### Setting the density of BN (wurtzite) through the choice of biaxial strain in the (0001) plane

We seek the biaxial strain in the (0001) plane at which the density of BN (wurtzite) reaches 3.51 g/cm³ within 0.01 g/cm³, using calculations with LDA in the unnamed code. The accessible settings are limited to 0, +1, +2 and +3 %.

Starting at +3 %, the result is 3.39 g/cm³. The value so far is too low. Since stretching a crystal usually lowers its density, the next setting is +1 %, which gives 3.51 g/cm³. The target of 3.51 g/cm³ is thus met within tolerance, after two runs.